To locate the share of Zn replaced by Hg that brings the bulk modulus of ZnSe (wurtzite) to 51.4 GPa (tolerance 1.0 GPa), we carried out a series of MACE-MPA-0 calculations with MACE. Calculations are available only at the following settings: 0, 25, 50, 75 and 100 %.

At 100 %, the calculation gives 39.8 GPa. The first run used the extreme setting and returned a value that was too low. This left settings on a single side of it, of which 50 % was tried next. The result was 46.8 GPa.

From a linear estimate based on the last two runs, the target should be reached near 17 %. The run at 25 %, the nearest available setting, gives 51.4 GPa. The tolerance is thus satisfied, and the search terminates after three runs.